# Pressure and the c-axis product of resistivity and mean free path of CuAu (P4/mmm)

For CuAu (P4/mmm), the pressure is sought at which the c-axis product of resistivity and mean free path equals 8.744 ×10⁻¹⁶ Ω m², with a tolerance of 0.040 ×10⁻¹⁶ Ω m². The values are obtained from calculations with r2SCAN in the unnamed code. For this purpose, computations are limited to the values 0, 5, 10 and 20 GPa.

The first run, at 0 GPa, gives 8.966 ×10⁻¹⁶ Ω m².
Because the initial run employed an extreme setting and its result exceeded the target, the search can continue in one direction only. The setting 5 GPa is taken next and yields 8.716 ×10⁻¹⁶ Ω m².
This result meets the target of 8.744 ×10⁻¹⁶ Ω m²: at 5 GPa, the value is 8.716 ×10⁻¹⁶ Ω m². The search required two runs in total.
An interpolation between the runs indicates that exactly 8.744 ×10⁻¹⁶ Ω m² corresponds to about 4.44 GPa.